## Tuning the density of PtS (P4_2/mmc) by biaxial strain in the (001) plane

This section locates, by PBEsol calculations in GPAW, the biaxial strain in the (001) plane for which the density of PtS (P4_2/mmc) equals 10.098 g/cm³ within 0.010 g/cm³. Calculations are available only at -0.75, 0, +0.75 and +1.5 %.

Starting at 0 %, we obtain 10.279 g/cm³. It is known that stretching a crystal usually lowers its density. As the result was too high, the search moved to +0.75 % and obtained 10.191 g/cm³. From the last two runs, a linear estimate puts the target at about +1.54 %. The closest available setting is +1.5 %, which gives 10.104 g/cm³. This value falls within the tolerance, and no further runs are needed.